Which of 9 crystals that contain bromine has a bulk modulus of 53 GPa, within 1 GPa? The bulk modulus is calculated with r2SCAN in the unnamed plane-wave code, one candidate at a time. For each candidate, the mean nearest-neighbour distance comes from earlier calculations. They are listed below.

```
candidate,structure,mean nearest-neighbour distance (Å)
CsKPdBr4,Pmmm,2.78
CsPbBr3,cubic perovskite,3.21
Cs2ScInBr6,Fm-3m,2.99
LiCuIBr,P3m1,2.53
Ag3Br2Cl,P-3m1,2.84
RbKBr2,P4/mmm,3.49
Cu2BrCl,P-4m2,2.35
Cs2SeBr6,Fm-3m,2.88
Ag4Br3Cl,P-43m,2.64
```

Past calculations on crystals that contain bromine point to a trend. A larger mean nearest-neighbour distance mostly comes with a lower bulk modulus. This guides the choice of candidates.

We start with CsPbBr3. The calculation gives 21 GPa. That is too low, so the next candidate should have a smaller mean nearest-neighbour distance. The choice is LiCuIBr, whose mean nearest-neighbour distance is 2.53 Å. It gives 28 GPa. The result is too low. The next pick is Cu2BrCl, with a smaller mean nearest-neighbour distance of 2.35 Å. It returns 53 GPa. That makes this crystal the answer. It took three runs to find it.